## Choice of biaxial strain in the (110) plane for a target band gap in Ba2ZrSnO6 (P4/mmm)

I ask at which biaxial strain in the (110) plane the band gap of Ba2ZrSnO6 (P4/mmm) reaches 4.718 eV, within 0.040 eV, and answer it with HSE06@PBE calculations in GPAW. The structures used here had been relaxed beforehand with PBEsol, not with the method of the calculations themselves. For this question I am restricted to runs at 0, +1.2, +2.4 and +3.6 %.

At 0 % the result is 5.185 eV. I began at an extreme setting, and the value came out too high. That leaves the settings on a single side, and of these I take +2.4 % next. The result is 4.790 eV.

That moved toward the target without reaching it. I continue in the same direction to +3.6 % and get 4.600 eV. Since the settings +2.4 % and +3.6 % are adjacent and bracket 4.718 eV without either coming within the tolerance, no setting satisfies the target. I take +2.4 %, with 4.790 eV, as the closest result. Linear interpolation between the two suggests about +2.9 %.